The task is to find the biaxial strain in the (0001) plane at which GaInP2 (P3m1) has a mean nearest-neighbour distance of 2.4459 Å, within 0.0020 Å. For this, calculations are made with MACE-MPA-0 in MACE. Calculations can be run only at the following settings: -1.6, -0.8, 0, +0.8 and +1.6 %.

First, the calculation is run at 0 %, giving 2.4374 Å. A value that is too low has been obtained. As stretching a crystal usually moves its atoms apart, the next run is made at +1.6 %. This run yields 2.4529 Å. By a linear estimate through the last two points, about +0.88 % would be needed. The run is therefore made at +0.8 %, the nearest available setting, and gives 2.4451 Å. The result is close enough to the target, 2.4459 Å, and no further runs are needed. In total, three runs were made.

The runs are collected in the following table in the order in which they were carried out.

| strain (%) | mean nearest-neighbour distance (Å) |
|---|---|
| 0 | 2.4374 |
| 1.6 | 2.4529 |
| 0.8 | 2.4451 |